### A beginner's guide to choosing among films with (110) faces that contain silver by surface energy

The task is to pick, from 13 films with (110) faces that contain silver, the one whose surface energy is 1.03 J/m² within 0.02 J/m². We work through the candidates one by one, using EAM in LAMMPS.

The table below lists the mean nearest-neighbour distance of each candidate, taken from earlier calculations.

```json
[
  {"candidate": "CoAg(110)", "crystal structure": "P4/nmm", "film": "3.9 Å", "mean nearest-neighbour distance (Å)": 2.4955},
  {"candidate": "Ag(110)", "crystal structure": "fcc", "film": "4.4 Å", "mean nearest-neighbour distance (Å)": 2.7919},
  {"candidate": "ZrAg(110)", "crystal structure": "P4/nmm", "film": "7.3 Å", "mean nearest-neighbour distance (Å)": 2.8882},
  {"candidate": "Cu2AgPt(110)", "crystal structure": "Pmm2", "film": "8.8 Å", "mean nearest-neighbour distance (Å)": 2.5601},
  {"candidate": "NiCu2Ag(110)", "crystal structure": "P4mm", "film": "5.7 Å", "mean nearest-neighbour distance (Å)": 2.5156},
  {"candidate": "AlCoAgPt(110)", "crystal structure": "F-43m", "film": "8.6 Å", "mean nearest-neighbour distance (Å)": 2.5755},
  {"candidate": "Al2CuAg(110)", "crystal structure": "P4mm", "film": "7.9 Å", "mean nearest-neighbour distance (Å)": 2.6959},
  {"candidate": "CoCu2Ag(110)", "crystal structure": "P4/mmm", "film": "3.8 Å", "mean nearest-neighbour distance (Å)": 2.5133},
  {"candidate": "Ag8Au(110)", "crystal structure": "I4/mmm", "film": "18.2 Å", "mean nearest-neighbour distance (Å)": 2.8526},
  {"candidate": "TaCo2Ag(110)", "crystal structure": "Heusler", "film": "6.4 Å", "mean nearest-neighbour distance (Å)": 2.5555},
  {"candidate": "CoCuAg2(110)", "crystal structure": "P4mm", "film": "7.7 Å", "mean nearest-neighbour distance (Å)": 2.5516},
  {"candidate": "Ti2Ag(110)", "crystal structure": "I4/mmm", "film": "10.4 Å", "mean nearest-neighbour distance (Å)": 2.8806},
  {"candidate": "Co2Ag(110)", "crystal structure": "I4/mmm", "film": "7.5 Å", "mean nearest-neighbour distance (Å)": 2.5004}
]
```

Earlier results for films with (110) faces that contain silver show that those with a larger mean nearest-neighbour distance mostly have a lower surface energy. We can use this to guide our choice.

We start with Co2Ag(110). The calculation gives 1.46 J/m².

Too high. The next candidate should have a larger mean nearest-neighbour distance, so we take Ag(110), at 2.7919 Å, and get 1.03 J/m².

After two runs, we have our answer: Ag(110), with 1.03 J/m², meets the target of 1.03 J/m².